## Determination of the pressure at which IrSn2 (fluorite) attains a target minimum optical phonon frequency

It was to be determined at which pressure the minimum optical phonon frequency of IrSn2 (fluorite) comes to 153 cm⁻¹ within 1 cm⁻¹. Calculations were performed with Quantum ESPRESSO 7.5 at the PBEsol level. Runs are available at 0, 1, 2 and 3 GPa only.

Initially, 0 GPa was used, and 146 cm⁻¹ was obtained. A value below the target was obtained in the first run, which used a setting at one end of the range. The search is therefore continued on the one remaining side, with 1 GPa. The result is 148 cm⁻¹. A linear estimate from the two most recent runs gives about 3.5 GPa. Since 3 GPa is the nearest available setting, it was used. The result was 154 cm⁻¹. The target of 153 cm⁻¹ is thus met within the tolerance, and the search is ended after three runs.